**Setting the pressure so that TiTaCuRu (F-43m) has the required volume per atom**

We seek the pressure at which TiTaCuRu (F-43m) has a volume per atom of 14.863 Å³ (tolerance 0.020 Å³). The volume per atom is calculated with MACE-MPA-0, using MACE. We may carry out runs at 0, 2, 4 and 6 GPa and at no intermediate or additional settings.

Starting at 0 GPa, the calculation gives 15.156 Å³. So far the result is too high, and pressure lowers the volume per atom. This points to 2 GPa, where we obtain 14.997 Å³. A straight line through the two latest results meets the target near 3.7 GPa, so the next run is at 4 GPa: 14.849 Å³. This falls within the tolerance, which ends the search.

All the runs mentioned so far are given in the table below, in the order of calculation.

| pressure (GPa) | volume per atom (Å³) |
|---|---|
| 0 | 15.156 |
| 2 | 14.997 |
| 4 | 14.849 |